**Matching the mean nearest-neighbour distance of YNiC2 (Amm2) to a target value through the biaxial strain in the (001) plane**

The biaxial strain in the (001) plane at which the mean nearest-neighbour distance of YNiC2 (Amm2) reaches 1.8008 Å, within 0.0008 Å, is sought by calculations with PBEsol in VASP. No settings other than -3, -2, -1 and 0 % were considered in the runs.

The first calculation, at 0 %, results in 1.8174 Å. The result is too high, and stretching a crystal usually moves its atoms apart. The next setting is therefore −2 %, for which 1.8098 Å is obtained. The change was in the right direction but too small. A run further on, at −3 %, gives 1.8013 Å. This result lies within the tolerance, so no further runs are made.